### A crystal of specified band gap from crystals of three elements

The 12 crystals of three elements are searched for a band gap of 1.0 eV, within 0.1 eV, by calculating one candidate at a time with evGW@r2SCAN in VASP. All calculations use structures relaxed earlier with HSE06. The table gives the mean atomic mass, already known, for every candidate.

| candidate | structure | mean atomic mass (u) |
|---|---|---|
| Ta3NbO10 | Cm | 56.8 |
| BeGeP2 | I-42d | 35.9 |
| Sr3MgO4 | Pm-3m | 43.9 |
| BaSr3O4 | Pm-3m | 58.0 |
| Ga4SbP3 | P-43m | 61.7 |
| GeSiC2 | P-4m2 | 31.2 |
| NaNbO3 | cubic perovskite | 32.8 |
| Ga2SbP | P-4m2 | 73.0 |
| SrCu2O2 | I4_1/amd | 49.3 |
| Ga4SbAs3 | P6_3mc | 78.2 |
| Si3Ge3N8 | C2 | 29.6 |
| NaScO2 | R-3m | 25.0 |

The choice is guided by earlier results for crystals of three elements: where the mean atomic mass is higher, the band gap is mostly smaller. The search starts with Ga4SbP3, whose band gap comes out as 1.3 eV. Too high. Next is Ga2SbP, whose mean atomic mass is higher at 73.0 u, giving 1.0 eV. The value falls inside the tolerance, so the search stops with this crystal.